**Finding the biaxial strain in the (0001) plane at which Lu3Mn3Ga2Si (P-6) reaches a target mean nearest-neighbour distance**

Using UPET 0.3.1 with PET-OMat-S, we search for the biaxial strain in the (0001) plane that gives Lu3Mn3Ga2Si (P-6) a mean nearest-neighbour distance of 2.697 Å, accepting any result within 0.001 Å of this value. Runs are available at -3, -2, -1 and 0 % and at no other setting.

We begin at -2 %, where the calculation yields 2.690 Å. As the current result is too low and stretching a crystal usually moves its atoms apart, the search continues on the side this indicates, with 0 %. That run gives 2.703 Å. A linear estimate based on the two latest runs puts the target near -0.9 %. Running at -1 %, the nearest available setting, we obtain 2.697 Å. That is close enough to the target, so the search stops at this point, having taken three runs.

The complete sequence of runs, from the first to the last, is given in the following table.

```
strain (%)  mean nearest-neighbour distance (Å)
-2                                        2.690
0                                         2.703
-1                                        2.697
```